A crystal with a change in volume per atom of 1.57 % (tolerance 0.10 %) is sought among 10 palladium-doped crystals that contain oxygen. Each candidate is calculated in turn, using MACE-MPA-0 in MACE 0.3.16. The table below lists the distance to the site's neighbours for each candidate, as obtained in earlier calculations.

\begin{tabular}{lrrr}
\hline
candidate & crystal structure & defect & mean distance to neighbours (Å) \\
\hline
HfTiO4 & Pmma & Pd-doped, cell of 24 atoms & 2.0473 \\
TiO2 & Pnma & Pd-doped, cell of 24 atoms & 1.9978 \\
SnO2 & I4\_1/amd & Pd-doped, cell of 30 atoms & 2.0789 \\
ZnO & zinc blende & Pd-doped, cell of 32 atoms & 2.2007 \\
Ti2GaCuO6 & R3 & Pd-doped, cell of 40 atoms & 2.2686 \\
SrNi4O8 & R-3m & Pd-doped, cell of 26 atoms & 2.0043 \\
Cu2O & Pn-3m & Pd-doped, cell of 48 atoms & 2.0335 \\
Ag2BiO3 & Pc & Pd-doped, cell of 24 atoms & 2.0276 \\
Li2HfWO6 & R3 & Pd-doped, cell of 40 atoms & 2.2973 \\
LiNbO3 & R3c & Pd-doped, cell of 40 atoms & 2.0294 \\
\hline
\end{tabular}

The selection was guided by earlier results for palladium-doped crystals that contain oxygen, according to which those with a larger distance to the site's neighbours mostly have a larger change in volume per atom. The search begins with Pd-doped SnO2, which gives -0.74 %. To raise the value, Pd-doped ZnO is calculated (distance to the site's neighbours 2.2007 Å, larger): 1.55 %. The crystal sought is therefore this one. No further candidates were examined.